## Finding the biaxial strain in the (001) plane that gives Fe (I4/mmm) a target density of states near the Fermi level

At what biaxial strain in the (001) plane does the density of states near the Fermi level of Fe (I4/mmm) come to 1.20 states/eV per atom, within 0.01 states/eV per atom? To find out, we ran PBE calculations in GPAW at several settings. Only the settings -1.5, -1, -0.5 and 0 % are available for runs, so the search is limited to these.

At 0 %, the first calculation yields 1.26 states/eV per atom.

Since the extreme setting we began with gave a value that was too high, the search could only proceed in one direction. Running -1 % next gave 1.20 states/eV per atom.

That meets the target: at -1 % the value is 1.20 states/eV per atom, after two runs in total.